This section locates, by PBEsol calculations in CP2K, the share of S replaced by Te for which the transverse speed of sound of Pb4SeS3 (Pmmm) equals 1.861 km/s within 0.009 km/s. Calculations are available only at 0, 33.3, 66.7 and 100 %.

At 0 %, the first calculation yields 2.047 km/s.
Because the first run, at the end of the range, produced a value above the target, the search continued on the only side left. The run at 33.3 % gave 1.923 km/s.
We continue in the same direction to 100 %, since the previous step did not go far enough. This gives 1.863 km/s.
The target of 1.861 km/s is thus met within the tolerance, and the search stops here.